Finding the strain along [1-100] under uniaxial stress that gives AlIn2As3 (P3m1) a chosen mean nearest-neighbour distance

The question is this. At which strain along [1-100] under uniaxial stress does the mean nearest-neighbour distance of AlIn2As3 (P3m1) reach 2.536 Å, within 0.001 Å? We answer it with calculations using PBEsol in VASP 6.6.1. Not every setting can be computed. The runs are limited to -3, -2, -1 and 0 %.

The first run, at 0 %, gives 2.542 Å. Here the result is too high. Since stretching a crystal usually moves its atoms apart, we can tell where to look rather than guess. The next run uses -2 %, and it yields 2.531 Å. From the last two points, a straight line predicts the target at roughly -1.1 %. At -1 %, the nearest available setting, we get 2.536 Å. This is within the tolerance of the target, so the search ends after three runs.